### Screening crystals of four elements by Young's modulus

In this exercise, the Young's modulus of 11 crystals of four elements is calculated one candidate at a time, using PET-OMat-S+D3(BJ) in UPET, until one comes within 8.00 GPa of 233.72 GPa.

Earlier calculations give the mean nearest-neighbour distance of each candidate, as listed in the table below.

```
candidate     structure  mean nearest-neighbour distance (Å)
ZrSnN2Cl2          C2/m                               2.3123
Mg4Zn4Te5Se3         Pm                               2.5759
Mg2SiSnN4          Aem2                               1.8639
Al3GaTe2Se2        P3m1                               2.5307
Co2SbAsS2          P2_1                               2.3078
In2B3PN4           Imm2                               1.8333
HfPtSe2S2            Pm                               2.4828
SbPN2Cl4             Cm                               1.9281
Cs4CdAsP            R3m                               3.1174
Ga3SbAsP           Imm2                               2.4632
YBiSe2S             R3m                               2.7826
```

Previous work on crystals of four elements shows that a larger mean nearest-neighbour distance mostly comes with a lower Young's modulus, which gives us a sensible order in which to try the candidates.

Our first candidate, Al3GaTe2Se2, gives 41.31 GPa.

To bring the value up, we pick a crystal with a smaller mean nearest-neighbour distance: In2B3PN4, at 1.8333 Å. This gives 231.86 GPa.

That is within the tolerance, so the search ends here after two runs.